**Biaxial strain in the (0001) plane required for a given static permittivity in Na3ICl2 (P-3m1)**

The search determines the biaxial strain in the (0001) plane at which the static permittivity of Na3ICl2 (P-3m1) reaches 8.0 to within 0.1, using PBE calculations in Quantum ESPRESSO. The computed data cover only the settings 0, +0.8, +1.6 and +2.4 %.

The search starts at 0 %, with 7.7. With the first run at the end of the range already too low, the remaining candidates lie on one side. Of these, +0.8 % comes next and gives 8.0. As this lies within the tolerance, no further runs are needed. The search took two runs.